A target density of states near the Fermi level among crystals that contain tungsten

The question here is which of 11 crystals that contain tungsten has a density of states near the Fermi level of 0.431 states/eV per atom, within 0.030 states/eV per atom. We calculate the density of states near the Fermi level for one candidate at a time, using PBEsol in GPAW. All structures used here were first relaxed with r2SCAN. The table below lists the mean atomic mass of each candidate, which is already known.

| candidate | structure | mean atomic mass (u) |
|---|---|---|
| Zr2WSi2 | P4/mbm | 84.49 |
| Zr2HfWSi4 | Pm | 82.14 |
| Ba2CoWO6 | Fm-3m | 61.34 |
| NbWMoSi6 | Imm2 | 60.13 |
| WP | WC type | 107.41 |
| CuIrWMo | Pmm2 | 133.89 |
| TaWSiC | R3m | 101.22 |
| Zr2TaAlW4 | P4/mmm | 140.72 |
| WP2 | C2/m | 81.93 |
| CoWPb2O6 | Fm-3m | 75.32 |
| WP | rock salt | 107.41 |

Earlier results suggest a useful rule for crystals that contain tungsten: those with a higher mean atomic mass mostly have a higher density of states near the Fermi level. The search followed this rule.

The search begins with TaWSiC. Its density of states near the Fermi level is 0.723 states/eV per atom. Since the value is too high, the next choice is CoWPb2O6, with a lower mean atomic mass of 75.32 u. Its result is 0.441 states/eV per atom. Since this crystal meets the target, we stop here.